## Finding the strain along [100] under uniaxial stress that gives ZnIn2O4 (Pnma) a target minimum direct gap

We search for the strain along [100] under uniaxial stress that brings the minimum direct gap of ZnIn2O4 (Pnma) to 0.636 eV ± 0.008 eV. All runs use LDA in CP2K. Before these calculations, all structures had been relaxed with PBEsol. The choice of setting is limited to -2.4, -1.2, 0, +1.2 and +2.4 %.

A first calculation at 0 % yields 0.729 eV.

The value is above the target. To find the direction, we run at +1.2 % and get 0.686 eV.

A linear estimate from the last two runs puts the target near +2.6 %. We run at +2.4 %, the closest setting, and get 0.637 eV.

This value is within the tolerance of the target. The search took three runs in total.